The question addressed here is what pressure gives Cd2Bi (P6_3/mmc) a mean nearest-neighbour distance of 3.0723 Å, to within 0.0030 Å. Each step is a calculation with SevenNet-0, carried out in SevenNet. The available settings are limited to 0, 1.5, 3 and 6 GPa.

Run 1 is at 0 GPa and gives 3.0936 Å.

The current value is too high, and pressure usually brings the atoms closer together. The search therefore continued with 1.5 GPa, which produced 3.0862 Å.

On a straight-line estimate the target falls at about 4.3 GPa, so the next run is at the nearest setting, 3 GPa. It gives 3.0730 Å.

This meets the target within the tolerance, and the search finished after three runs.